Looking through crystals of four elements for the right effective hole mass

Goal: find a crystal among 12 crystals of four elements with an effective hole mass of 1.16 mₑ ± 0.07 mₑ. Each candidate gets its own mBJ run in VASP. These runs start from structures that PBEsol had already relaxed.

From earlier calculations, the band gap of each candidate is already known:

| candidate | structure | band gap (eV) |
|---|---|---|
| ZnSi2SnO7 | C2 | 4.67 |
| MgZn3Hg2S6 | Cm | 2.15 |
| Li4CuAuSb2 | R3m | 0.33 |
| CsK3Ag4O4 | Imm2 | 2.61 |
| Mg3ZnSO3 | Amm2 | 3.02 |
| Al3InSb2As2 | Pm | 1.30 |
| MgCd2C3N6 | C2/m | 4.06 |
| AlGa3In2Sb6 | Cm | 0.63 |
| K2ZnS2O6 | R-3m | 6.95 |
| ScAl2GaO6 | I-42m | 3.78 |
| Lu8Te3SO8 | P4/mmm | 1.51 |
| MgZnCd2O4 | P-4m2 | 2.10 |

For crystals of four elements, previous results show the effective hole mass is mostly larger where the band gap is larger. We use this to pick the next candidate. Al3InSb2As2 goes first and comes out at 0.26 mₑ. Too low. Going to a larger band gap, I picked MgZnCd2O4 (2.10 eV), which gives 1.12 mₑ. This result fits, so this crystal is the answer and the search ends.